**Density of states near the Fermi level of VSnSe4 (P2/m) as a function of strain along [010] under uniaxial stress**

We determine, with rVV10 calculations in the unnamed code, the strain along [010] under uniaxial stress that brings the density of states near the Fermi level of VSnSe4 (P2/m) to 0.526 states/eV per atom within 0.004 states/eV per atom. The available settings are limited to -4.5, -3, -1.5 and 0 %.

We start at 0 %, which gives 0.612 states/eV per atom. Settings on only one side remain after the first run, at an extreme setting, returned a value that is too high. Running -1.5 % next gives 0.580 states/eV per atom. A linear estimate from the last two runs places the target near -4.0 %. The closest setting that can be run is -4.5 %, and it gives 0.528 states/eV per atom. This meets the target of 0.526 states/eV per atom within the tolerance, and no further runs are needed.